Which of 11 point defects in crystals that contain silver has a defect formation energy of 0.54 eV, within 0.10 eV? The defect formation energy is determined for one candidate at a time with SevenNet using SevenNet-0. For each of the candidates, the outward shift of the neighbours has already been calculated in earlier work, and these values are collected in the table below.

```
candidate	crystal structure	defect	mean outward shift of neighbours (Å)
Na5AgF6	P2/m	Na vacancy (site 3 of 3), cell of 23 atoms	0.13
InAgSe2	I-42d	Ag-on-Se antisite, cell of 32 atoms	0.11
Sr2AgPtAs2	P-6m2	Pt vacancy, cell of 23 atoms	0.01
InAgS2	I-42d	Ag vacancy, cell of 31 atoms	-0.12
Ag12Sn3Sb	Pmm2	Sn vacancy (site 1 of 3), cell of 31 atoms	-0.07
AlAg	P4/mmm	Ag-on-Al antisite (next to 12 Al), cell of 24 atoms	0.01
InAgPt3O8	R3m	O vacancy (site 4 of 4), cell of 25 atoms	-0.09
KAgMo2C2	P-6m2	Mo vacancy, cell of 23 atoms	0.20
Na3In2Ag	Fd-3m	Na-on-In antisite, cell of 24 atoms	0.07
LiTa2AgO6	R3	Ta vacancy (site 2 of 2), cell of 39 atoms	0.21
Ag5Pb2O6	P-31m	Ag vacancy (6-fold site), cell of 25 atoms	0.12
```

The choice of candidates was guided by earlier results for point defects in crystals that contain silver, in which a larger outward shift of the neighbours is mostly accompanied by a higher defect formation energy.

Beginning with the Ag-on-Al antisite in AlAg, one obtains a defect formation energy of -0.07 eV. Since the target is undershot, the next candidate is the Na-on-In antisite in Na3In2Ag, whose outward shift of the neighbours is larger at 0.07 Å, and it returns 0.51 eV. At 0.51 eV, the Na-on-In antisite in Na3In2Ag meets the target, completing the search in two runs.